# Setting biaxial strain in the (0001) plane to obtain a target density for Si3As3N (P6_3/m)

Runs with r2SCAN in VASP were made to find the biaxial strain in the (0001) plane at which Si3As3N (P6_3/m) had a density of 3.84 g/cm³, within 0.01 g/cm³. The set of settings at which runs could be made was restricted to -1.5, 0, +1.5 and +3 %.

The search began at 0 %, which gave 3.78 g/cm³.

Because stretching a crystal usually lowers its density, a result that was too low indicated which side to search next. The workflow ran -1.5 % and obtained 3.84 g/cm³.

This met the tolerance, and no further runs were needed. In total, two runs were made.